The task is to find, among 12 crystals of space group P3m1, one with a band gap of 1.26 eV within 0.10 eV. The band gap is calculated with HSE06 in VASP, candidate by candidate. Structures come from an earlier relaxation with PBEsol.

The mean atomic mass of each candidate is already known:

```
candidate   mean atomic mass (u)
Ga2InSb2As                  95.5
ScBiO3                      60.4
SiPbC2                      64.8
ZrHfSO                      79.4
MnPb2TeSe2                 125.8
GaInBSb3                    93.4
AlGaAsN                     46.4
Sn2SeS                      87.1
SiGe15                      69.8
ZrSi5C6                     25.3
MgSiN2                      20.1
MgHgO2                      64.2
```

For crystals of space group P3m1, earlier results link a higher mean atomic mass mostly to a smaller band gap. The next candidate is chosen accordingly.

1. The first candidate is Sn2SeS, with a band gap of 0.00 eV.
2. Too low. We move to a lower mean atomic mass and take AlGaAsN (46.4 u), which gives 0.00 eV.
3. Below target. The next candidate, MgSiN2, has a lower mean atomic mass of 20.1 u and gives 2.88 eV.
4. Linear estimate from the last two results: mean atomic mass about 34.9 u. Nearest remaining: ZrSi5C6, with 25.3 u, giving 1.30 eV.

That matches the target of 1.26 eV, so this crystal is the one sought. The search ends after four runs.